### Picking one of the crystals with the rock-salt structure by its density of states near the Fermi level

We have 9 crystals with the rock-salt structure. We want one with a density of states near the Fermi level of 0.495 states/eV per atom, give or take 0.009 states/eV per atom. Each candidate is calculated separately with PBE+D3(BJ) in VASP 6.6.1.

Here is the mean nearest-neighbour distance of each candidate. We know these from earlier calculations.

| candidate | mean nearest-neighbour distance (Å) |
|---|---|
| ZnSe | 2.65 |
| InSe | 2.92 |
| AuSe | 2.71 |
| ScSe | 2.70 |
| BeTe | 2.64 |
| InTe | 3.09 |
| InN | 2.33 |
| HgS | 2.75 |
| InS | 2.81 |

We can lean on earlier results for crystals with the rock-salt structure. In those, the density of states near the Fermi level is mostly higher where the mean nearest-neighbour distance is larger. So we pick candidates with that in mind. We calculate InN first and get 0.011 states/eV per atom. Below target. We go to InSe, with its larger mean nearest-neighbour distance of 2.92 Å, and get 0.493 states/eV per atom. This is close enough to 0.495 states/eV per atom. So this crystal is the one we wanted.